### Search for the biaxial strain in the (001) plane that gives HfTiPb2O6 (P4mm) the wanted strain normal to the plane

At which biaxial strain in the (001) plane does the strain normal to the plane of HfTiPb2O6 (P4mm) reach 2.34 %, within 0.40 %? This was determined with PBEsol calculations in Quantum ESPRESSO. Only the settings -2, -1, +1 and +2 % were accessible in the calculations.

The search begins at -2 %, where the result is 3.56 %. It is known that a crystal that is stretched in a plane usually gets thinner across it. With the current value too high, +1 % is chosen next and yields -1.11 %. A straight line through the last two runs reaches the target at about -1.2 %. The nearest available setting is -1 %, which gives 1.48 %. Although 2.34 % falls between the results for the neighbouring settings -2 % and -1 %, neither comes within the tolerance. Of the two, -1 % is closer, giving 1.48 %. Interpolating linearly between them places the target at about -1.4 %.